The goal was to identify which of 9 crystals that contain zinc has an effective electron mass of 0.274 mₑ to within 0.010 mₑ. For this purpose, the effective electron mass was calculated with r2SCAN in GPAW, one candidate after another.

Values of the band gap for all candidates are available from earlier calculations and are listed below.

```
candidate          band gap (eV)
MgZn4CdO6 (P2/m)           1.283
ZnSiN2 (Pna2_1)            3.957
ZnAlCdAgS4 (I-4)           2.069
Sr2ZnP2 (I4/mmm)           0.776
ZnGeAs2 (I-42d)            0.624
RbZn2BO3F2 (R32)           4.015
ZnCd3Se4 (Pm)              1.142
MgZnCd2Te4 (Cm)            1.624
ZnCd4Se2S3 (Imm2)          1.197
```

Among crystals that contain zinc, earlier results indicate that a larger band gap is mostly accompanied by a larger effective electron mass. This relation was used to select the next candidate.

The initial calculation, for MgZnCd2Te4, gives 0.127 mₑ. This is below the target, so we turned to a crystal with a larger band gap, namely ZnAlCdAgS4 (2.069 eV), which gives 0.211 mₑ. As the value lies below the target, the search continued with ZnSiN2, which has a larger band gap of 3.957 eV and gives 0.342 mₑ. The search does not yield a crystal with the desired properties. On the basis of the results already in hand and the rule that directed the choice of candidates, such a crystal would have a band gap from 2.069 eV to 3.957 eV, but none of the untried candidates lies in this range. The nearest approach to it came from ZnAlCdAgS4, with 0.211 mₑ.